At which biaxial strain in the (001) plane does the maximum zone-centre phonon frequency without LO shift of AlAs (zinc blende) reach 342 cm⁻¹, within 1 cm⁻¹? GFN1-xTB calculations in tblite answer this. Only -3, -2, -1 and 0 % are available as settings for the runs.

At 0 %, the first result is 338 cm⁻¹. With the starting setting at one end of the range giving too low a value, all remaining candidates lie on one side. Running -1 % gives 344 cm⁻¹. Result: no suitable setting. The target 342 cm⁻¹ falls between the results of the adjacent settings -1 % and 0 %, both outside the tolerance. Best is -1 %, with 344 cm⁻¹, and a linear estimate gives about -0.7 %.